# A target maximum zone-centre phonon frequency without LO shift among crystals of space group I-42d

The question is which of 16 crystals of space group I-42d has a maximum zone-centre phonon frequency without LO shift of 906.9 cm⁻¹, within 30.0 cm⁻¹. The maximum zone-centre phonon frequency without LO shift is calculated one candidate at a time with PBEsol in VASP 6.6.1. The volume per atom of each candidate is known from earlier calculations. The values are listed below.

```
candidate,volume per atom (Å³)
CdGeAs2,25.068
CdPbP2,26.542
Al2CS,15.186
AgInTe2,33.007
LiInTe2,32.426
Ga2AsP,21.316
ZnBeS2,16.501
Ga2SiS,21.297
GaCuSe2,21.524
GaAuTe2,29.487
MgSnN2,13.947
ScCuS2,20.299
GeO2,16.114
LiTlSe2,26.778
ZnGeAs2,22.432
CaSiN2,11.919
```

Within crystals of space group I-42d, the volumes per atom and maximum zone-centre phonon frequencies without LO shift from earlier results mostly move in opposite directions. A larger volume per atom thus points to a lower maximum zone-centre phonon frequency without LO shift. This guides which candidate is tried next.

The first candidate is LiInTe2. Its maximum zone-centre phonon frequency without LO shift comes out as 328.5 cm⁻¹.

The result falls short of the target. So we choose ZnBeS2, whose volume per atom is smaller at 16.501 Å³. Its result is 569.4 cm⁻¹.

The target is higher than this result. A candidate with a smaller volume per atom is therefore chosen. CaSiN2, at 11.919 Å³, gives 897.6 cm⁻¹.

The tolerance is met by this crystal. The search took three runs in total.